Target: formation energy of -2.76 eV/atom (tolerance 0.10 eV/atom). Candidates: 15 crystals that contain hafnium. Method: PBEsol, VASP, one candidate per run.

Values of the volume per atom, known from earlier calculations, are:

| candidate | structure | volume per atom (Å³) |
|---|---|---|
| Y2HfSiO7 | Cm | 14.36 |
| SrZrHfPbO6 | I-4 | 13.70 |
| Ca2HfSnO6 | Fm-3m | 13.19 |
| YHfN2 | R-3m | 12.57 |
| Hf4Al6AgAu | C2/m | 17.06 |
| LuMg6Hf | P-6m2 | 22.31 |
| HfVSe4 | Cmmm | 22.82 |
| Hf3NiSi4 | Pm | 15.79 |
| Mg2HfSnO6 | R3 | 11.35 |
| HfTi2SiO8 | Pmmm | 10.34 |
| Mg2HfSiO6 | Cc | 11.13 |
| Hf2NO | R-3m | 11.37 |
| Hf4Ta3NbRe4 | P2/m | 18.06 |
| HfGe5N8 | I-4 | 11.94 |
| ZrHf5C2 | C2 | 17.70 |

Among crystals that contain hafnium, a larger volume per atom has mostly gone with a higher formation energy in earlier results, and the search uses this.

The first candidate is Mg2HfSiO6. Its formation energy is -3.03 eV/atom. Since the value is below the target, Hf2NO is chosen for its larger volume per atom (11.37 Å³). Result: -2.18 eV/atom. Too high. Next candidate with a smaller volume per atom: Mg2HfSnO6 (11.35 Å³), result -2.73 eV/atom. This crystal fits the search, which ends after three runs.